The question addressed is which pressure gives Sn (diamond) a mean nearest-neighbour distance of 2.794 Å to within 0.006 Å. The answer comes from a series of PET-OMat-S calculations in UPET. The available settings are 0, 2, 4 and 6 GPa, and runs at any other setting are not possible.

The search begins at 0 GPa, where the calculation gives 2.881 Å. It is known that pressure usually brings the atoms closer together. With the value so far too high, the workflow continues on the side this indicates and calculates 2 GPa, which yields 2.833 Å. Drawing a straight line through the two most recent results puts the target near 3.6 GPa, so the next run uses the closest available setting, 4 GPa, and obtains 2.795 Å. This meets the target within the allowed tolerance, and the search ends with three runs in total.